The question here is which biaxial strain in the (0001) plane brings the volume per atom of MgZnNF (P-6m2) to 11.647 Å³, with a tolerance of 0.030 Å³. The runs were done with PBEsol in Quantum ESPRESSO 7.5. Runs are possible only at the following settings: -3, -2, -1 and 0 %.

The search begins with a run at 0 %, which gives 11.887 Å³. Our value is too high. It is known that stretching a crystal usually gives it more volume. Following that, we try -2 % and obtain 11.541 Å³. A straight line through the last two runs reaches the target at about -1.4 %. The nearest available setting is -1 %, which gives 11.712 Å³. Between -2 % and -1 % the result crosses the target of 11.647 Å³, yet neither setting is close enough. The best we can offer is -1 %, which gives 11.712 Å³. Interpolating linearly between the two gives an estimate of about -1.4 %.